Screening point defects in crystals that contain lithium for a target substitution energy

The target was a substitution energy of 4.0 eV, within 0.1 eV. The candidates were 15 point defects in crystals that contain lithium. I calculated one at a time, with PBE in VASP 6.6.1.

These are the changes in volume per atom from earlier calculations, one per candidate.

```
candidate   crystal structure                                                               defect  change in volume (%)
Li3FeN2                  Ibam                                           Ag-doped, cell of 24 atoms                 6.494
LiCuO                  I4/mmm                                           Cd-doped, cell of 36 atoms                 1.813
LiNbO3                    R-3                                           Pb-doped, cell of 40 atoms                 6.640
LiPt2Sn              P6_3/mmc                                           In-doped, cell of 32 atoms                 1.412
NaLi7O4                 P-43m                                           Ag-doped, cell of 48 atoms                 1.237
Li6LaYBi4                P2/m                                           Ge-doped, cell of 24 atoms                -2.581
Li2F                CdI2 type                                            O-doped, cell of 27 atoms                 1.236
SrLi4S2Br2             P4/mmm                                           Hg-doped, cell of 36 atoms                 1.997
NaLiC2                   Imm2                                           Ca-doped, cell of 32 atoms                 2.565
NaLiN2O6                  R-3                                           Zn-doped, cell of 40 atoms                 0.112
LiTlPd2                I4/mmm                                           Pb-doped, cell of 32 atoms                 0.207
LiPSe2                     Cc  As-doped, +2.4% biaxial strain in the (100) plane, cell of 32 atoms                 0.259
LiP5                   Pna2_1                                           Si-doped, cell of 24 atoms                 0.595
Li3Au                   Fm-3m                                           Pt-doped, cell of 32 atoms                -1.391
LiSn2SbO6                  R3                                           In-doped, cell of 30 atoms                -0.629
```

Earlier results for point defects in crystals that contain lithium show that those with a larger change in volume per atom mostly have a higher substitution energy. I used that to pick the next candidate.

I started with As-doped LiPSe2, which gave 1.1 eV.

The result was below the target. So I went to a larger change in volume per atom and chose Ag-doped Li3FeN2 (6.494 %). That gave 3.3 eV.

That is too low, so I picked a crystal with a larger change in volume per atom: Pb-doped LiNbO3, at 6.640 %. It gave 4.0 eV.

This one fits, so I stopped here.